The maximum atomic spin moment was to come to 2.4 μB, within 0.1 μB, for one of 8 crystals that contain sulfur. The candidates were calculated singly with RPBE in SIESTA 5.4.2. Relaxation of the structures had been done with PBEsol, ahead of the calculations listed here.

The candidates, with their density of states near the Fermi level from earlier calculations, were as follows.

| candidate | DOS within 0.2 eV of the Fermi level (states/eV per atom) |
|---|---|
| VTl2CS (P-6m2) | 0.51 |
| VIn2CS (P-6m2) | 0.62 |
| Co3PtSiS2 (R-3m) | 0.70 |
| Na2VCS (P-6m2) | 0.60 |
| Co3PtGeS2 (R-3m) | 0.76 |
| Ba2Fe2S2OF2 (I4/mmm) | 0.34 |
| Rb2VCS (P-6m2) | 0.61 |
| Ba2Ni2S2OF2 (I4/mmm) | 0.54 |

The choice was guided by earlier results for crystals that contain sulfur, in which a higher density of states near the Fermi level mostly went with a smaller maximum atomic spin moment.

The search began with VIn2CS, which gave 0.8 μB.

Being too low, the result pointed to a lower density of states near the Fermi level. VTl2CS (0.51 states/eV per atom) was calculated next and gave 1.0 μB.

The value was below the target. A lower density of states near the Fermi level was needed, and Ba2Fe2S2OF2, at 0.34 states/eV per atom, gave 3.5 μB.

Across three runs, the best result was 3.5 μB, obtained for Ba2Fe2S2OF2. The results and the rule guiding the search indicated that the wanted crystal should have a density of states near the Fermi level between 0.34 states/eV per atom and 0.51 states/eV per atom. Since no untried candidate lay in that range, the search was ended there.